The pressure required for a target lattice parameter c of NiRuSi2 (P4/mmm)

The lattice parameter c of NiRuSi2 (P4/mmm) should reach 5.5418 Å, within 0.0020 Å. The pressure needed for this is found from PBE calculations in CP2K 2026.2. Calculations are available only at the following settings: 0, 1.5, 3 and 6 GPa.

At 6 GPa, the first run yields 5.5150 Å. It is known that pressure usually shortens the lattice parameters. As the value is too low, the search moves to 3 GPa and obtains 5.5372 Å.

Still short of the target, the next run goes further, to 1.5 GPa, and yields 5.5489 Å. Neither 1.5 GPa nor 3 GPa gives a result within the tolerance, although the target of 5.5418 Å lies between their results and no setting exists between them. The closer of the two is 3 GPa, with 5.5372 Å. Linear interpolation puts the target near 2.4 GPa.

The runs described above are listed below in the order in which they were made.

```
pressure (GPa)	c (Å)
6	5.5150
3	5.5372
1.5	5.5489
```